Calculations with AM05 in SIESTA 5.4.2 are used to find out at which pressure the lattice parameter b of Ta2Nb3N5 (C2/m) equals 3.0622 Å, within 0.0010 Å. Only the following settings are available for runs: 0, 2, 4 and 8 GPa.

The run at 0 GPa comes first and gives 3.0828 Å.

At this stage the value is too high. Physics helps with the next step: pressure usually shortens the lattice parameters. We therefore choose 4 GPa, which gives 3.0726 Å.

The linear estimate from the last two runs is about 8.1 GPa. The nearest setting we can use is 8 GPa, and it yields 3.0618 Å.

We have reached the target of 3.0622 Å within the tolerance, which ends the search.